We seek, among 13 films with (010) faces, one whose ionisation energy is 4.479 eV within 0.070 eV, calculating the ionisation energy of one candidate at a time with WC in SIESTA. All structures were first relaxed with r2SCAN.

The band gap of each candidate is known from earlier calculations:

```
candidate,crystal structure,film,band gap (eV)
Li2TiO3(010),C2/c,8.6 Å,2.2
Ge2TeSe(010),Cm,6.1 Å,0.9
AlGaInAs3(010),Imm2,8.2 Å,1.1
Sc2Ge2Te4Se(010),Cm,8.6 Å,0.9
ScTaO4(010),P2/c,5.7 Å,4.0
Al3GaIn2As3P3(010),Cm,12.1 Å,1.1
Sn2Te5(010),C2/m,10.7 Å,0.4
In3SbAsP(010),Cm,4.4 Å,1.6
Na5LiC6(010),Imm2,12.1 Å,3.5
Ge2Sb2Te5(010),Cm,6.0 Å,0.8
ZnSnAsP(010),Cc,4.1 Å,1.1
MgZnO2(010),Pmc2_1,5.6 Å,2.3
CuPbAsO4(010),P-1,11.4 Å,2.1
```

Earlier results for films with (010) faces show that those with a larger band gap mostly have a higher ionisation energy. This guides the choice among the candidates.

1. Run 1, Ge2Sb2Te5(010): 4.551 eV.
2. Too high. Next candidate, smaller in band gap: Sn2Te5(010) (0.4 eV), with 4.531 eV.

This crystal is the one sought, and the search ends.